**Locating the wanted minimum optical phonon frequency among crystals of space group P3m1**

Which of 12 crystals of space group P3m1 has a minimum optical phonon frequency of 127 cm⁻¹, within 4 cm⁻¹? Candidates are calculated one at a time with PET-OMat-S in UPET 0.3.1.

The following volumes per atom come from earlier calculations on the candidates.

| candidate | volume per atom (Å³) |
|---|---|
| Co6Cu5Ru3 | 12.0 |
| LaScO3 | 14.2 |
| ZrTiNbN3 | 10.9 |
| Co2CuAg | 13.0 |
| Ga2BiN3 | 14.5 |
| CoNi2PtSi2 | 11.8 |
| Mn4Hg2SeS5 | 24.5 |
| YAlInN3 | 12.1 |
| CoNiRuSi6 | 13.8 |
| AlBBiAs | 21.2 |
| Al6AsP5 | 21.3 |
| Ga2InSb2N | 25.5 |

For crystals of space group P3m1, the minimum optical phonon frequency is mostly lower where the volume per atom is larger, according to earlier results. The next candidate is chosen on this basis. The search starts with Co6Cu5Ru3, whose minimum optical phonon frequency comes out as 27 cm⁻¹. The result lies below the target, so the search moves to a smaller volume per atom. ZrTiNbN3, at 10.9 Å³, gives 130 cm⁻¹. With this crystal the target 127 cm⁻¹ is met, and the search ends after two runs.